This entry searches 11 crystals that contain lutetium for one with an effective hole mass of 1.324 mₑ, within 0.080 mₑ. Each candidate is calculated in turn with PBE in CP2K.

From earlier calculations, the candidates have the following values of band gap.

```
candidate,structure,band gap (eV)
LuYTa2O8,P2,4.14
Lu2CdSe4,spinel,0.63
LuAl2BiO6,R3,2.79
Lu2ScAlO6,P4/mmm,2.66
Lu2GaInO6,P-3m1,1.19
LuTaO4,I-4m2,2.56
Lu2MgO4,I4/mmm,3.08
LaLuSc2O6,R32,3.78
LuYSc2O6,P4/mmm,2.47
LuYIn2O6,I-42m,1.83
Cs2LaLuS4,C2/m,2.25
```

The choice here is guided by earlier results for crystals that contain lutetium, where a larger band gap has mostly come with a larger effective hole mass. First up is LuYIn2O6, with a result of 0.786 mₑ. Since the result is below the target, a crystal with a larger band gap comes next. LuYSc2O6, at 2.47 eV, gives 0.877 mₑ. The value falls short, so the search turns to Lu2MgO4, whose band gap is larger at 3.08 eV. Its result is 1.294 mₑ. This crystal is within the tolerance, and the search is complete.